The goal is a formation energy of -2.0221 eV/atom, to within 0.1000 eV/atom, among 11 crystals that contain lanthanum. Candidates are calculated one after another with PBE in Quantum ESPRESSO. The mean nearest-neighbour distance of each candidate is known from earlier calculations:

<table>
<tr><th>candidate</th><th>structure</th><th>mean nearest-neighbour distance (Å)</th></tr>
<tr><td>LaLuAl2O6</td><td>Imm2</td><td>1.99</td></tr>
<tr><td>LaIrGe</td><td>I4_1md</td><td>2.69</td></tr>
<tr><td>LaSi2</td><td>I4_1/amd</td><td>2.62</td></tr>
<tr><td>LaCuNCl</td><td>R3m</td><td>2.05</td></tr>
<tr><td>La2Hf2O7</td><td>Fd-3m</td><td>2.17</td></tr>
<tr><td>La3NbO7</td><td>Cmmm</td><td>2.17</td></tr>
<tr><td>LaScAs2O8</td><td>I-4m2</td><td>1.84</td></tr>
<tr><td>La2ZnPt</td><td>P4/mmm</td><td>3.19</td></tr>
<tr><td>LaAgO2</td><td>P-6m2</td><td>2.41</td></tr>
<tr><td>LaTe</td><td>rock salt</td><td>3.24</td></tr>
<tr><td>LaAgAu</td><td>P-6m2</td><td>2.96</td></tr>
</table>

Guide for the choice: in earlier results for crystals that contain lanthanum, the formation energy was mostly higher where the mean nearest-neighbour distance was larger. Starting with LaAgAu, the formation energy comes out at -0.5778 eV/atom. The result is above the target. We move to a smaller mean nearest-neighbour distance and take La2Hf2O7 (2.17 Å), which gives -3.5822 eV/atom. Linear estimate: mean nearest-neighbour distance ≈ 2.58 Å. Closest remaining candidate: LaSi2, at 2.62 Å. Result: -0.6619 eV/atom. A straight line through the last two results gives a target mean nearest-neighbour distance of about 2.41 Å. LaAgO2, at 2.41 Å, is the closest one left and yields -1.9597 eV/atom. This crystal matches the target value -2.0221 eV/atom, so the search stops after four runs.